Selection of a candidate from crystals of space group P-42m on the basis of transverse speed of sound

Which of 13 crystals of space group P-42m has a transverse speed of sound of 2.22 km/s within 0.10 km/s? To answer this, candidates were calculated one after another using PET-OMat-S as implemented in UPET 0.3.1. The table below gives the volume per atom of each candidate, taken from earlier calculations.

```
candidate  volume per atom (Å³)
ZnIn2S4                   24.75
In4Sb2AsP                 32.15
In4SbAsP2                 29.64
Mn3ZnF8                   12.14
Y2ScGaN4                  15.67
Si5Sn2C                   20.54
AlGa2BN4                   9.83
YAl2GaN4                  12.71
Ga2CoTe4                  30.71
Si14SnC                   19.58
ScGaB2N4                   9.16
Ga4SbAs2P                 24.55
Al5Au4Sn3                 21.04
```

For crystals of space group P-42m, earlier calculations indicate that the transverse speed of sound is mostly lower where the volume per atom is larger. This relation informed the order in which candidates were examined.

We began with Ga4SbAs2P, obtaining a transverse speed of sound of 2.76 km/s. Since the result is too high, a candidate with a larger volume per atom was selected, namely In4SbAsP2 (29.64 Å³), which gives 2.28 km/s. This is the crystal sought, identified after two runs.